The target is a mean nearest-neighbour distance of 2.5000 Å for CaZnCdS3 (P3m1), within 0.0010 Å. The setting to vary is the biaxial strain in the (0001) plane. Each run uses PET-OMat-S in UPET 0.3.1. Only the following settings can be computed: -2, -1, 0, +1 and +2 %.

First run: at 0 %, the value is 2.4888 Å. The value so far is too low. We know that stretching a crystal usually moves its atoms apart. The next setting is therefore +2 %. It gives 2.4993 Å. This matches the target of 2.5000 Å within the tolerance. The search ends after two runs.